# Search over share of Au replaced by Pt for a given volume per atom of Au (fcc)

The aim is to find the share of Au replaced by Pt at which the volume per atom of Au (fcc) reaches 16.979 Å³, to within 0.100 Å³. This is answered with PBE calculations in VASP 6.6.1. It should be borne in mind that the workflow permits runs at 0, 25, 50, 75 and 100 % alone.

The search begins at 100 %, where the value is 15.617 Å³.

The first run was made at one end of the range of settings, and its value came out too low. Only settings on one side of it therefore remain, so 50 % was run next, giving 16.694 Å³.

The step helped but fell short, and so 0 %, beyond it, is tried next. It gives 17.939 Å³.

The runs at 0 % and 50 % now bracket the target. A run at the intermediate setting 25 % gives 17.316 Å³.

The search ends without a match. Settings 25 % and 50 % are neighbours, and their results bracket the target of 16.979 Å³, yet both fall outside the tolerance. Of the two, 50 % comes closest, with 16.694 Å³, and linear interpolation puts the target at roughly 39 %.

The following table sets out all of the runs above, in the order in which they were performed.

```
share replaced (%)  volume per atom (Å³)
100                               15.617
50                                16.694
0                                 17.939
25                                17.316
```